Which of 12 crystals that contain arsenic has an effective hole mass of 0.34 mₑ, within 0.01 mₑ? We calculate the effective hole mass with r2SCAN in GPAW, one candidate at a time. The structures come from an earlier relaxation with PBE. Earlier calculations give the band gap of each candidate:

\begin{tabular}{lrr}
\hline
candidate & structure & band gap (eV) \\
\hline
Al3Ga3As2P4 & Pmm2 & 1.704 \\
AlGa7As8 & Cm & 0.762 \\
LiAsSe2 & Cc & 0.810 \\
AlGaInAs3 & P3m1 & 0.444 \\
Al4AsP3 & Cm & 1.827 \\
Al2GaBAs4 & Pm & 0.701 \\
Al2GaSb2As & P3m1 & 0.467 \\
Al2GaAs2P & I-4m2 & 1.749 \\
Al6AsP5 & P31m & 2.263 \\
AlGa3AsP3 & Cm & 1.765 \\
Al4AsP3 & P-43m & 1.640 \\
Al8Sb3As5 & Cm & 1.127 \\
\hline
\end{tabular}

Earlier results for crystals that contain arsenic show that those with a larger band gap mostly have a larger effective hole mass. We use this to guide the choice. We start with Al2GaAs2P, whose effective hole mass comes out at 0.24 mₑ. Since the value lies below the target, we move to a larger band gap and take Al6AsP5, at 2.263 eV. It yields 0.43 mₑ. Joining the last two results with a straight line, we expect the target near a band gap of 2.020 eV. The nearest candidate left is Al4AsP3 (Cm), with 1.827 eV. It yields 0.34 mₑ. With this crystal the search is complete after three runs, since it is the one we are looking for.